For Pd (fcc), I want the pressure that puts the change in volume per atom at -2.9 %, within 0.1 %. The runs use r2SCAN in VASP. The available settings are 1.5, 3, 4.5 and 6 GPa, and I have no runs between them.

The first run, at 1.5 GPa, gives -0.8 %.
At the extreme setting used first, the computed value is too high. The remaining settings lie on a single side, and 4.5 GPa is taken next. It gives -2.2 %.
A linear estimate gives about 6.0 GPa. The nearest setting to that is 6 GPa, where the result is -2.9 %.
With this, the search is done. The result is within the tolerance, and it took three runs.